### Finding the share of Se replaced by S that gives Bi2Sb2Te3Se3 (single layer) a chosen lattice parameter a

The question here is at which share of Se replaced by S the lattice parameter a of Bi2Sb2Te3Se3 (single layer) reaches 4.1999 Å, to within 0.0030 Å. We answer it with PBE calculations in the unnamed code. Keep in mind that the search is limited to the settings 0, 33.3, 66.7 and 100 %, because runs can only be carried out at these.

To start, we try 0 %, which gives 4.2550 Å. We started at the edge of the range of settings. That result was too high, which left only the settings on one side as candidates. Of these, 33.3 % came next, with a result of 4.2376 Å. Since the last step helped but did not reach the target, we take 66.7 %, further along, and get 4.2192 Å. We moved in the right direction but stopped short of the target. Going on to 100 % gives 4.1986 Å. That is what we were looking for. The run at 100 % gives 4.1986 Å, and the search is finished after four runs. An interpolation between the runs suggests that about 97.9 % would give exactly 4.1999 Å.